The question is which of 8 crystals of space group P2/m that contain copper has a shear modulus of 62.58 GPa, within 1.00 GPa. I calculated the shear modulus for one candidate at a time, with EAM in LAMMPS.

The volume per atom of every candidate is already known from earlier calculations. I have listed them below.

| candidate | volume per atom (Å³) |
|---|---|
| Cu2AgPt | 13.65 |
| NiCu2Ag | 13.34 |
| NiCu2Au | 13.02 |
| FeNi2Cu | 11.32 |
| Co2Cu | 11.34 |
| Fe2Ni4CuPt | 11.44 |
| Co2CuAg3 | 14.48 |
| Fe2CoCu | 11.58 |

For crystals of space group P2/m that contain copper, earlier results link the two properties in opposite directions. Those with a larger volume per atom mostly have a lower shear modulus. I picked candidates on that basis. I started with NiCu2Ag, which gives 22.67 GPa. The value is too low. Next came FeNi2Cu, with a smaller volume per atom of 11.32 Å³. That gives 64.57 GPa. A straight line through the last two results puts the target at a volume per atom of about 11.42 Å³. Fe2Ni4CuPt comes nearest among those left, at 11.44 Å³. It gives 61.21 GPa. Too low, so I picked Co2Cu, whose volume per atom is smaller at 11.34 Å³. Its result is 62.06 GPa. That matches the target of 62.58 GPa. The search ends with this crystal, after four runs.